Matching a target effective hole mass within a set of crystals that contain arsenic

The task is to find, among 8 crystals that contain arsenic, a crystal with an effective hole mass of 0.314 mₑ, within 0.010 mₑ. Each candidate is calculated in turn with r2SCAN in VASP 6.6.1. For each candidate, the minimum direct gap is known from earlier calculations and appears below.

```
candidate            minimum direct gap (eV)
AlIn5As5P (Pm)                          0.49
GaBAs2 (P-4m2)                          0.96
ZnBeSn2As4 (I-42m)                      0.59
Sr3As2O8 (R-3m)                         4.96
Ba2TaAsO6 (Fm-3m)                       2.58
Ca3AsCl3 (Pm-3m)                        2.19
Al2B3As5 (R3m)                          0.84
AlBAs2 (I2_12_12_1)                     1.20
```

Earlier results for crystals that contain arsenic show that those with a larger minimum direct gap mostly have a larger effective hole mass. We use this to guide the choice.

We start with Sr3As2O8, whose effective hole mass comes out as 2.219 mₑ. That is too high, so the next candidate should have a smaller minimum direct gap: Al2B3As5, with 0.84 eV. It gives 0.307 mₑ. That meets the target of 0.314 mₑ, and this crystal is the one we were after.